Screening crystals with the rock-salt structure for a chosen value of the longitudinal speed of sound

Among 12 crystals with the rock-salt structure, the aim is to find one with a longitudinal speed of sound of 3.73 km/s, within 0.30 km/s, calculating one candidate at a time with PET-OMAD-S in UPET 0.3.1.

For each candidate, the mean nearest-neighbour distance is already known from earlier calculations and is given in the following table.

| candidate | mean nearest-neighbour distance (Å) |
|---|---|
| TlI | 3.4362 |
| LiH | 1.9831 |
| MgS | 2.5889 |
| SnSb | 3.0411 |
| ScBi | 2.9681 |
| MgO | 2.1092 |
| InTe | 3.0735 |
| InP | 2.7308 |
| KF | 2.6546 |
| NbP | 2.5158 |
| NbN | 2.1896 |
| MgTe | 2.9518 |

The choice of the next candidate draws on earlier results for crystals with the rock-salt structure: there, a larger mean nearest-neighbour distance mostly accompanies a lower longitudinal speed of sound.

A first calculation for TlI yields 1.91 km/s. The result is too low, so the next candidate should have a smaller mean nearest-neighbour distance: InTe, at 3.0735 Å, which gives 3.13 km/s. According to a linear estimate from the last two results, the target lies at a mean nearest-neighbour distance of about 2.8951 Å. Among those left, MgTe is nearest (2.9518 Å) and gives 4.37 km/s. A straight line through the last two results puts the target at a mean nearest-neighbour distance of about 3.0146 Å. Of the candidates left, SnSb comes nearest at 3.0411 Å, and it gives 3.58 km/s. With this result inside the tolerance, the search among crystals ends after four runs.